Which of 12 crystals of space group I-4 that contain oxygen has a maximum zone-centre phonon frequency without LO shift of 711.3 cm⁻¹, within 10.0 cm⁻¹? Maximum zone-centre phonon frequency without LO shift is calculated one candidate at a time with MACE-MPA-0 in MACE.

The mean nearest-neighbour distance of each candidate is known from earlier calculations.

```
candidate   mean nearest-neighbour distance (Å)
LaHf2TaO8                                  2.02
TaNbAl2O8                                  1.84
SrCaTiPbO6                                 2.11
ScPO4                                      1.61
SrZrOsPbO6                                 2.16
BeSO4                                      1.51
BeSeO4                                     1.64
ZrHfGe2O8                                  1.86
GaPO4                                      1.60
LuScTa2O8                                  1.96
SrZrSnPbO6                                 2.20
BeTeO4                                     1.67
```

The choice is guided by earlier results for crystals of space group I-4 that contain oxygen: where the mean nearest-neighbour distance is larger, the maximum zone-centre phonon frequency without LO shift is mostly lower.

Beginning with LaHf2TaO8, the result is 784.4 cm⁻¹. This is too high, so a crystal with a larger mean nearest-neighbour distance is taken next: SrZrOsPbO6, whose mean nearest-neighbour distance is 2.16 Å. It gives 735.8 cm⁻¹. To bring the result down, SrZrSnPbO6 was tried, having a larger mean nearest-neighbour distance of 2.20 Å. It gives 707.9 cm⁻¹. This crystal lies within tolerance of the target, and the search is complete.